There are 10 films with (110) faces to choose from. The aim is an ionisation energy of 6.8 eV, within 0.1 eV. Candidates are calculated one after the other with r2SCAN in VASP 6.6.1. The following table lists the band gap of the candidates. Each value is taken from earlier calculations.

| candidate | crystal structure | film | band gap (eV) |
|---|---|---|---|
| AlSb(110) | – | 9 Å, Sb at the surface | 1.030 |
| Rb2NaCoF6(110) | Fm-3m | 6.1 Å | 1.026 |
| SiO2(110) | C222_1 | 13.0 Å | 2.392 |
| Ge2N2O(110) | Cmc2_1 | 14.8 Å | 2.592 |
| InSb(110) | zinc blende | 11.5 Å | 0.836 |
| BeSiAs2(110) | I-42d | 7.5 Å | 0.742 |
| YAuSn(110) | half-Heusler | 4.7 Å | 0.416 |
| ZnSiP2(110) | I-42d | 7.6 Å | 1.151 |
| CuI(110) | zinc blende | 8.4 Å | 2.136 |
| GaCuSe2(110) | I-42d | 5.9 Å | 0.897 |

Among films with (110) faces, a larger band gap mostly goes with a higher ionisation energy. Earlier results show this. We use it to choose the next candidate.

1. The first crystal tried is Rb2NaCoF6(110). The result is 6.3 eV.
2. This is below the target. A larger band gap should help. ZnSiP2(110) has a band gap of 1.151 eV, and its result is 5.8 eV.
3. The result for ZnSiP2(110) moved away from the target. This goes against the rule of thumb. So the band gap is not all that counts. The search goes on. Since the result is too low, the next candidate has a larger band gap. It is CuI(110), whose band gap is 2.136 eV. The calculation gives 4.8 eV.
4. The result for CuI(110) is further from the target than before. This runs against the rule of thumb. Other factors besides the band gap play a part. The search continues. Since the result is too low, the next candidate has a larger band gap. It is Ge2N2O(110), whose band gap is 2.592 eV. The calculation gives 6.8 eV.

The result lies within the tolerance. So this is the crystal sought.